The task is to find the thickness of a film with (110) faces at which CuAu (P4/mmm) has a work function of 5.20 eV, to within 0.01 eV. Calculations with PBE, performed in CP2K, provide the answer. All structures were first relaxed with PBEsol, and the calculations were then performed on them. Each run must use one of the following settings: 4, 8, 12 and 16 Å.

At 12 Å, the calculation yields 5.00 eV.
The value is below the target, and one run alone does not indicate the direction of change. A second run at 8 Å gives 5.02 eV.
The result approached the target but did not reach it. The next run, at 4 Å, gives 5.20 eV.
With this value the target of 5.20 eV is met within the tolerance, and the search is finished.